Using the unnamed code with LDA, we search for the biaxial strain in the (0001) plane giving Ba3BPO3 (P6_3/mmc) a minimum direct gap of 1.532 eV, within 0.007 eV. The structures had been relaxed beforehand with PBEsol. The available settings are -1, 0, +1 and +2 %, and runs are limited to these.

We start at 0 % and obtain 1.579 eV. That is too high, and one run does not show which way to go, so a second run follows at -1 %. It gives 1.621 eV. Linearly, the last two runs point to about +1.1 %. Running at +1 %, the nearest available, yields 1.532 eV. Since this falls within the tolerance, no further run is needed.